At which thickness of a film with (10-10) faces does the electron affinity of CdSe (wurtzite) come to 4.276 eV, within 0.040 eV? To answer this, rSCAN calculations are run in VASP at several settings. The crystal structures used here were relaxed beforehand with PBEsol. Runs are available only at the following settings: 3.7, 7.5, 11.2 and 14.9 Å.

Starting at 3.7 Å, the calculation returns 3.730 eV.
Because the first run was made at an extreme setting and came out too low, every remaining choice lies on one side of it. The workflow therefore moves to 7.5 Å, and this run returns 4.251 eV.
This meets the target: at 7.5 Å, the result is 4.251 eV. In total, two runs were needed.